## A prescribed mean nearest-neighbour distance for LiH2N (I-4) and the biaxial strain in the (110) plane required to reach it

The biaxial strain in the (110) plane at which the mean nearest-neighbour distance of LiH2N (I-4) attains 1.273 Å, to within 0.001 Å, is to be determined. For this purpose, calculations are carried out with r2SCAN using the unnamed plane-wave code. The settings open to calculation are restricted to -4.5, -3, -1.5 and 0 %.

The starting point is 0 %, for which 1.283 Å is found. Because the current result is too high and stretching a crystal usually moves its atoms apart, the search proceeds to -1.5 %. The value found there is 1.280 Å. From a straight line through the two most recent results, the target is expected at about -5.0 %. At -4.5 %, the closest setting available, 1.273 Å is obtained. This value lies within the tolerance of the target, so the search is concluded after three runs.